# Screening crystals with the half-Heusler structure for a target band gap

This brief records a search among 11 crystals with the half-Heusler structure for a band gap of 1.013 eV (tolerance 0.090 eV). Each candidate is calculated in turn with VASP 6.6.1 at the G0W0@PBE level. All calculations start from geometries previously relaxed with PBE. The table below gives the known mean atomic mass for every candidate.

```
candidate  mean atomic mass (u)
CdHF                      44.14
VRuSb                     91.26
ZrPdSn                   105.45
TiPtGe                   105.19
TiPtSn                   120.55
KNaO                      26.03
ZrPtSi                   104.80
LiZnP                     34.43
TaRuSb                   134.59
ZrPtSn                   135.00
LiZnN                     28.78
```

The selection is guided by a trend seen in earlier results for crystals with the half-Heusler structure: those with a higher mean atomic mass tend to have a smaller band gap.

For the first candidate, KNaO, the band gap comes out as 3.056 eV. The value lies above the target. Moving to a higher mean atomic mass, the next choice is TiPtSn (mean atomic mass: 120.55 u), with the result 1.007 eV. Since the value is sufficiently close to the target of 1.013 eV, this is the crystal that was being looked for. The search required two runs.